Aim: find the shear strain between [100] and [001] at which SnO2 (P4_2/mnm) has a mean nearest-neighbour distance of 2.0862 Å, within 0.0007 Å. Calculations with PET-OMat-S in UPET 0.3.1. The calculations can be done at 0, +1.12, +2.25 and +3.38 % and at no other settings.

The first calculation, at 0 %, yields 2.0908 Å. The starting setting was the end of the available range, and its value was too high. The search can move in one direction only. Next: +2.25 %, giving 2.0812 Å. From a linear estimate through the last two points, the target lies at about +1.1 %. The nearest setting available is +1.12 %, which gives 2.0860 Å. The target was 2.0862 Å, and this result is within tolerance. Done.